Finding the strain along [0001] under uniaxial stress that gives Al2GaB2N5 (R3m) a chosen volume per atom

For Al2GaB2N5 (R3m), a volume per atom of 8.962 Å³ is targeted, with a tolerance of 0.010 Å³. The strain along [0001] under uniaxial stress is varied, and each setting is calculated with SevenNet-l3i5 in SevenNet. Only the settings -3.6, -2.4, -1.2 and 0 % are accessible in the calculations.

The search begins at -1.2 %, which gives 8.889 Å³.

The value obtained so far was too low. It is known that stretching a crystal usually gives it more volume. The next run therefore used 0 %, on the side this points to. It gave 8.956 Å³.

This result lies within the tolerance, so the search ends here.